# How the biaxial strain in the (001) plane can be chosen to give Zr3HfO8 (I-42m) a set volume per atom

Using PBE in VASP, we search for the biaxial strain in the (001) plane at which the volume per atom of Zr3HfO8 (I-42m) equals 11.73 Å³ to within 0.02 Å³. The only settings at which we can run the calculation are 0, +0.75, +1.5 and +2.25 %.

The first run, at 0 %, gives 11.47 Å³. To correct a value that is too low, we use the fact that stretching a crystal usually gives it more volume. It points to +0.75 % as the next setting, for which we find 11.60 Å³. A linear estimate from the last two runs places the target near +1.50 %. The nearest setting we can use is +1.5 %, and there the calculation gives 11.74 Å³. The target is met at +1.5 % with 11.74 Å³, and the search has taken three runs.